Tuning the uniaxial stress of ZrHfSi2 (P2_1/c) by strain along [001] under uniaxial stress

For ZrHfSi2 (P2_1/c), the question was at which strain along [001] under uniaxial stress its uniaxial stress would equal −7.5 GPa, to within 0.7 GPa. Runs with PBEsol in the unnamed code were made to answer it. Runs could be performed only at -3, -1.5, +1.5 and +3 %.

A first run was made at +3 % and gave 6.3 GPa. The value so far was too high. Since more stretching needs more tensile stress, the next run used −1.5 %, which gave −3.5 GPa. A linear estimate from the last two runs put the target at about −3.3 %, so the next run was made at the nearest available setting, −3 %. It gave −7.2 GPa. This met the target within the tolerance, which concluded the search.